## Matching a wanted effective electron mass within a set of crystals that contain zinc

Which of 11 crystals that contain zinc has an effective electron mass of 0.559 mₑ, within 0.030 mₑ? We calculate the effective electron mass one candidate at a time with PBEsol in VASP. For each candidate, the band gap from earlier calculations is listed here.

| candidate | structure | band gap (eV) |
|---|---|---|
| Sc3Zn2AlO8 | R-3m | 3.203 |
| Zn2GePb2O8 | C2/m | 0.355 |
| Ca4ZnO5 | R-3m | 3.244 |
| Zn2HgS3 | I-4m2 | 0.885 |
| Li2ZnSnS4 | I-42m | 1.766 |
| Zn6TeSe3S2 | Cm | 1.063 |
| K4ZnHgCl8 | Pm | 3.097 |
| Mg5ZnAl4N8 | P1 | 2.394 |
| ZnSnP2 | I-42d | 0.817 |
| Zn4Cd3SnO8 | Cm | 0.674 |
| Ca3ZnO4 | Cmmm | 2.960 |

The choice is guided by earlier results for crystals that contain zinc, where a larger band gap mostly went along with a larger effective electron mass. We start with Zn2GePb2O8. Its effective electron mass comes out as 0.172 mₑ. The result is below the target, which points to a crystal with a larger band gap. For Mg5ZnAl4N8, with a band gap of 2.394 eV, the value obtained is 0.263 mₑ. That's too low, so next is a crystal with a larger band gap: Ca4ZnO5, at 3.244 eV. It gives 0.545 mₑ. That matches the target within the tolerance. This crystal is the one we were looking for.